For NiPtSi2 (Pmc2_1), the pressure that brings the lattice parameter a to 3.4022 Å within 0.0040 Å was sought through calculations with PET-OMAD-S in UPET. Results can be obtained at 0, 5, 10 and 15 GPa, and at no other settings.

Initially, a value of 3.3770 Å was obtained at 15 GPa.
Because pressure usually shortens the lattice parameters, a value that is too low indicates on which side the next setting should lie. Accordingly, 10 GPa was tried, with a result of 3.4009 Å.
The value agrees with the target of 3.4022 Å within the tolerance, and the search was therefore stopped after two runs.